We now ask at which pressure the band gap of AlBiO3 (R3c) reaches 2.798 eV, to within 0.005 eV, and we answer this with calculations using PBEsol in GPAW 26.7.0. In answering this, we are restricted to the settings at which a run can be made, namely 0, 2.5, 5 and 10 GPa.

We begin at 5 GPa, where the calculation yields 2.771 eV. Since the result is too low and one point does not reveal the direction, we try 2.5 GPa next and obtain 2.798 eV. That falls within the tolerance, so no further runs are needed, and the search is complete after two runs.